# Search among crystals of three elements for a given net spin moment per atom

Among 10 crystals of three elements, the workflow seeks one with a net spin moment per atom within 0.04 μB of 0.25 μB, calculating the net spin moment per atom with MS2 in VASP for one candidate at a time. Before these calculations, each structure was relaxed with PBE.

The density of states near the Fermi level of every candidate is known from earlier calculations and is listed below.

| candidate | structure | DOS within 0.2 eV of the Fermi level (states/eV per atom) |
|---|---|---|
| Al2CoCu2 | R3m | 0.51 |
| NdAlGe | I4_1md | 0.86 |
| NbCrN2 | P3m1 | 0.51 |
| Al2CoNi | P4/mmm | 0.27 |
| FeCuSe2 | P3m1 | 1.05 |
| MnIr3N | Pm-3m | 0.82 |
| VHI | P6_3/mmc | 0.68 |
| Mn2FeIr | Heusler | 0.60 |
| Co2BrN | P3m1 | 0.99 |
| VGeO4 | Cmmm | 0.22 |

The choice is guided by earlier results for crystals of three elements: a higher density of states near the Fermi level there mostly comes with a larger net spin moment per atom. Co2BrN comes first and gives 1.23 μB. Next, with a lower density of states near the Fermi level: Al2CoCu2 (0.51 states/eV per atom), giving 0.28 μB. With this crystal the target 0.25 μB is met, and the search ends after two runs.